**Searching crystals of space group P4/mcc for a target mean nearest-neighbour distance**

Which of 10 crystals of space group P4/mcc has a mean nearest-neighbour distance of 2.1760 Å, within 0.0300 Å? We calculate the mean nearest-neighbour distance candidate by candidate with r2SCAN in VASP 6.6.1. The candidates and their known mean atomic mass are:

```
candidate  mean atomic mass (u)
TaTe4                       138
TaSe4                        99
TaO4                         49
CoW4P                       138
Sr2HfSnO6                    57
Nb4FeSi                      76
Sr2ZrSnO6                    48
NbTe4                       121
TaS4                         62
Hf4CoP                      134
```

The choice follows a trend seen in earlier results for crystals of space group P4/mcc. Those with a higher mean atomic mass mostly also have a larger mean nearest-neighbour distance.

1. For TaS4, the first candidate, we obtain a mean nearest-neighbour distance of 2.2479 Å.
2. The result lies above the target. We move to a lower mean atomic mass and choose Sr2HfSnO6 (57 u), which yields 2.1707 Å.

The value meets the target of 2.1760 Å within the tolerance, so this crystal is the one we want.